**Screening crystals of space group R-3m that contain selenium for a specified maximum zone-centre phonon frequency without LO shift**

The maximum zone-centre phonon frequency without LO shift of 9 crystals of space group R-3m that contain selenium is calculated one candidate at a time, with PBEsol in Quantum ESPRESSO, until one reaches 280 cm⁻¹ within 3 cm⁻¹.

The bulk modulus of each candidate, known from earlier calculations, is listed below.

| candidate | bulk modulus (GPa) |
|---|---|
| KYSe2 | 39 |
| LiSbSe2 | 43 |
| MgPbSe2 | 59 |
| LiYSe2 | 46 |
| RbLaSe2 | 35 |
| YTlSe2 | 45 |
| AuIrSe2 | 108 |
| NaYSe2 | 41 |
| MgCdSe2 | 68 |

Among crystals of space group R-3m that contain selenium, those with a higher bulk modulus have mostly had a higher maximum zone-centre phonon frequency without LO shift in earlier results, and the search uses this.

1. Starting with MgPbSe2 gives a maximum zone-centre phonon frequency without LO shift of 217 cm⁻¹.
2. The value falls short of the target, so the next candidate has a higher bulk modulus. AuIrSe2, at 108 GPa, gives 280 cm⁻¹.

This meets the target within the tolerance, so the search ends here with this crystal.